Candidates from crystals of space group I-4 with a prescribed band gap

The aim of this search is to identify, among 10 crystals of space group I-4, one whose band gap equals 0.63 eV to within 0.07 eV. Each candidate was calculated individually with VASP 6.6.1 at the BEEF-vdW level.

The mean nearest-neighbour distance of each candidate, as known from earlier calculations, is listed in the table below.

```
candidate,mean nearest-neighbour distance (Å)
HfTiGe2O8,1.8426
ZnCu2GeTe4,2.6317
Hg2GeSnP4,2.4589
MgCdPb2P4,2.5948
MgCdGe2P4,2.4165
InTlAg2S4,2.5523
MgCuAgSiSe4,2.4280
MgCdSn2P4,2.5606
Al2CuAgTe4,2.6796
MgCdSi2P4,2.3435
```

For crystals of space group I-4, earlier calculations indicate that the band gap is mostly smaller where the mean nearest-neighbour distance is larger. This relation informed the order in which candidates were examined.

The first candidate is ZnCu2GeTe4, for which the band gap comes out at 0.00 eV.

As the result falls short of the target, we turned to Hg2GeSnP4, whose mean nearest-neighbour distance is smaller (2.4589 Å). The calculated value is 0.00 eV.

This is too low, so a crystal with a smaller mean nearest-neighbour distance was chosen next: MgCdSi2P4, with a mean nearest-neighbour distance of 2.3435 Å. It gives 1.71 eV.

A straight line through the last two results puts the target at a mean nearest-neighbour distance of about 2.4164 Å. Of the remaining candidates, MgCdGe2P4 comes closest (2.4165 Å), and it gives 1.21 eV.

Being above the target, this result points to a larger mean nearest-neighbour distance. MgCuAgSiSe4, with 2.4280 Å, was therefore calculated next and gives 0.67 eV.

The search thus ends with this crystal, whose value agrees with the target of 0.63 eV within the tolerance.